Finding the biaxial strain in the (110) plane at which BaTiO3 (cubic perovskite) reaches a target mean nearest-neighbour distance

This part of the report searches for the biaxial strain in the (110) plane that gives BaTiO3 (cubic perovskite) a mean nearest-neighbour distance of 2.172 Å, within 0.001 Å, based on calculations with PET-OMat-S in UPET. Only the settings -0.75, 0, +0.75 and +1.5 % were available for the runs.

The first run, at 0 %, gives 2.184 Å.
It is known that stretching a crystal usually moves its atoms apart. As the current value was too high, this pointed towards −0.75 %, and that run returned 2.172 Å.
That is within the tolerance, so this run concluded the search.